In-plane stress of Cd3Te2S (Cm) as a function of biaxial strain in the (001) plane

Sought: the biaxial strain in the (001) plane that gives Cd3Te2S (Cm) an in-plane stress of 2.2 GPa, within 0.2 GPa. All runs were made with Stillinger-Weber in LAMMPS 22 Jul 2025. No settings other than -2.4, -1.2, +1.2 and +2.4 % were considered in the calculations.

The first run, at -2.4 %, gives -2.2 GPa. The next run used -1.2 %, which gave -1.1 GPa. This setting was chosen on the side indicated by physics, since more stretching needs more tensile stress and the preceding value was too low. The last two runs, joined by a straight line, place the target at about +2.4 %. At +2.4 %, the nearest setting available, 2.1 GPa is obtained. The target 2.2 GPa is thereby reached within the tolerance, and no further runs were made.

The following table lists every run described above, in the order of execution.

| strain (%) | in-plane stress (GPa) |
|---|---|
| -2.4 | -2.2 |
| -1.2 | -1.1 |
| 2.4 | 2.1 |